Mean nearest-neighbour distance across crystals that contain copper

Question: which of 10 crystals that contain copper has a mean nearest-neighbour distance of 2.5488 Å, within 0.0300 Å? We calculate the mean nearest-neighbour distance one candidate at a time, using PET-OMat-S in UPET.

Each candidate comes with a known mean atomic mass, shown here.

```
candidate           mean atomic mass (u)
Cu4SiGeS6 (P1)                        46
CuAgHgGeSe4 (Aem2)                    95
CuO (zinc blende)                     40
MgCu3O4 (Amm2)                        35
Co2Cu (I4/mmm)                        60
TiNiCuW (P4mm)                        88
CuW (P4/mmm)                         124
Co9Cu5 (P3m1)                         61
LaCuSn (P6_3/mmc)                    107
AlCuPt2 (I4/mmm)                     120
```

We pick candidates using earlier results for crystals that contain copper. In that group, mean atomic masses and mean nearest-neighbour distances mostly rise together.

We start with LaCuSn. The result is 2.8934 Å. Too high. We move to a lower mean atomic mass and try Co9Cu5 (61 u). The result is 2.4634 Å. Below target. The next choice is TiNiCuW, with a higher mean atomic mass of 88 u. Its result is 2.5522 Å. The result is close enough to the target. So this crystal is the one we wanted.